Goal: find, among 8 crystals that contain yttrium, a crystal whose density of states near the Fermi level is 0.30 states/eV per atom give or take 0.02 states/eV per atom. Method: r2SCAN, code: unnamed code, one crystal per run. The table below lists the volume per atom of each candidate, taken from earlier calculations.

| candidate | volume per atom (Å³) |
|---|---|
| YRu2Ge2 (I4/mmm) | 17.64 |
| LuYB4C4 (P4/m) | 9.95 |
| Y2Ni2Ge (Immm) | 18.14 |
| YZrN2 (R-3m) | 13.15 |
| Y3Mg2In (P-3m1) | 27.04 |
| Y4InAgHg2 (R-3m) | 25.39 |
| LiY2Si2 (P4/mbm) | 21.54 |
| Y5AuTe4 (I4/m) | 29.02 |

Earlier results for crystals that contain yttrium show that those with a larger volume per atom mostly have a higher density of states near the Fermi level. We use this to guide the choice among the candidates. Our first calculation is for LuYB4C4: 0.17 states/eV per atom. Too low. The next candidate is YZrN2, with a larger volume per atom of 13.15 Å³, and it gives 0.23 states/eV per atom. Fitting a straight line to the last two results gives an estimated volume per atom of 16.88 Å³. YRu2Ge2, at 17.64 Å³, is the best match left. It yields 0.47 states/eV per atom. This search ended without a match. Going by the results so far and the rule that guided the search, the crystal we want should have a volume per atom between 13.15 Å³ and 17.64 Å³, but none of the candidates we have not yet tried falls in that range. The closest we came was YZrN2, at 0.23 states/eV per atom.